The target is a mean nearest-neighbour distance of 1.964 Å for Mg2Zn3O5 (Imm2), with a tolerance of 0.001 Å. The biaxial strain in the (001) plane is varied, and each setting is calculated with PBEsol in VASP. Only the values -4.5, -3, -1.5 and 0 % can be sampled in the calculations.

The starting point is 0 %. It gives 1.970 Å.

The last value was too high. It is known that stretching a crystal usually moves its atoms apart. This points to -3 % as the next setting. The run gave 1.959 Å.

A linear estimate from the last two runs puts the target near -1.6 %. The closest setting is -1.5 %. It gives 1.964 Å.

This result lies close enough to the target of 1.964 Å. The search stops after three runs.